**Finding the biaxial strain in the (001) plane at which TiCd (P4/nmm) has a given basal-plane phonon-limited resistivity at 300 K**

Exercise: at which biaxial strain in the (001) plane does the basal-plane phonon-limited resistivity at 300 K of TiCd (P4/nmm) reach 21.0 μΩ cm, within 0.4 μΩ cm? We answer this with calculations using PBEsol in the unnamed code. Calculations are available only at 0, +1, +2 and +3 %.

Start with +2 %. The calculation returns 27.2 μΩ cm.

The value is above the target. We do not yet know the direction. A second run at +1 % gives 21.9 μΩ cm.

Right direction, not far enough. Next is 0 %, which gives 20.9 μΩ cm.

This value is close enough to the target of 21.0 μΩ cm. The search stops here.

For exactly 21.0 μΩ cm, interpolation between the runs gives about +0.10 %.